## MgCr6Al2GaAs3 (P-6m2): setting the density by biaxial strain in the (0001) plane

Target: a density of 6.39 g/cm³ for MgCr6Al2GaAs3 (P-6m2), within 0.01 g/cm³. The setting varied is biaxial strain in the (0001) plane, and each run uses PET-OMAD-S in UPET. Runs can be performed only at -1, -0.5, 0, +0.5 and +1 %.

The first run, at +1 %, gives 6.29 g/cm³. Current value: too low. As stretching a crystal usually lowers its density, the search turns to +0.5 %, which returns 6.34 g/cm³. From the last two runs, a linear estimate places the target at roughly 0.00 %. The run at 0 %, the nearest setting, yields 6.39 g/cm³. This is within the tolerance, so the search ends.